For NaBrF (I4/mmm), the volume per atom depends on pressure. The aim is a value of 16.693 Å³, within 0.080 Å³. The calculations are done with LDA in SIESTA. The settings at which a calculation may be performed are restricted to 0, 1.5, 3 and 4.5 GPa.

The search begins at 0 GPa. There the value is 17.830 Å³. So far the result was too high. It is known that pressure lowers the volume per atom. That pointed to 1.5 GPa as the next setting. The run gave 17.198 Å³. Draw a straight line through the last two results. It meets the target near 2.7 GPa. The closest setting is 3 GPa, which gives 16.681 Å³. The target is met within the tolerance. That ends the search after three runs.